### Looking through crystals of two elements for a given density

Among 10 crystals of two elements, one is sought whose density is 2.575 g/cm³ within 0.200 g/cm³. Calculations with WC in Quantum ESPRESSO are run on one candidate after another.

The mean atomic mass of every candidate is already known and listed below.

\begin{tabular}{lr}
\hline
candidate & mean atomic mass (u) \\
\hline
KBr (rock salt) & 59.5 \\
CsCl (rock salt) & 84.2 \\
ScIn3 (Cu3Au type) & 97.4 \\
ZrV2 (cubic Laves) & 64.4 \\
YGa2 (P6/mmm) & 76.1 \\
CaB6 (Pm-3m) & 15.0 \\
BeTe (NiAs type) & 68.3 \\
SiO2 (P3\_121) & 20.0 \\
Na2Te (P6\_3/mmc) & 57.9 \\
TaRh3 (Cu3Au type) & 122.4 \\
\hline
\end{tabular}

In earlier results for crystals of two elements, the density was mostly higher where the mean atomic mass was higher. This helps decide which candidate to try.

Candidate one is BeTe, which gives 5.995 g/cm³. The last result sits above the target. Next comes SiO2, with its lower mean atomic mass of 20.0 u, and it gives 2.583 g/cm³. This is the one. No further candidates are needed.